The task is to locate the shear strain between [100] and [001] for which the mean nearest-neighbour distance of InTlTe2 (I4/mcm) equals 3.0372 Å, with a tolerance of 0.0006 Å. All runs use PBE in GPAW. Because the runs were restricted to 0, +1.5, +3 and +4.5 %, intermediate settings are not considered here.

The first run, at +1.5 %, gives 3.0499 Å. A second run at +3 % serves to find the direction, as the first value is too high. This run yields 3.0442 Å.

A linear estimate based on the last two results gives about +4.8 %. At +4.5 %, the nearest available setting, the value is 3.0375 Å. With this value inside the tolerance, no further runs are needed.